The goal is a formation energy of -0.91 eV/atom, within 0.09 eV/atom, and the candidates are 12 crystals that contain hafnium. Calculations with PBEsol in the unnamed plane-wave code are done for one candidate at a time.

The known mean atomic mass of all candidates is listed below.

\begin{tabular}{lrr}
\hline
candidate & structure & mean atomic mass (u) \\
\hline
ZrHf3O8 & P2/m & 62.9 \\
ZrHf2Pb3O9 & P4/mmm & 80.9 \\
Cs4ZrHfI8Br4 & C2/m & 118.7 \\
Hf2MnAs2 & Cm & 112.4 \\
HfTi2Te3 & P-62c & 109.5 \\
HfVGe2 & P4/mmm & 93.7 \\
Zr2Hf2SnSe10 & R-3m & 96.5 \\
HfTi2RuN4 & P4mm & 53.9 \\
ZrHfSi2O8 & C222 & 37.8 \\
HfNb2CN2 & P-3m1 & 67.4 \\
ZrHf2SnPb4O12 & Amm2 & 79.4 \\
Hf3SnO8 & P-43m & 65.2 \\
\hline
\end{tabular}

The selection is guided by a trend seen in earlier results for crystals that contain hafnium: a higher mean atomic mass mostly comes with a higher formation energy.

1. We start with HfTi2Te3, which gives -0.71 eV/atom.
2. This is too high, so the next candidate has a lower mean atomic mass: Zr2Hf2SnSe10, whose mean atomic mass is 96.5 u. It gives -0.89 eV/atom.

This crystal meets the requirement, and the search ends here.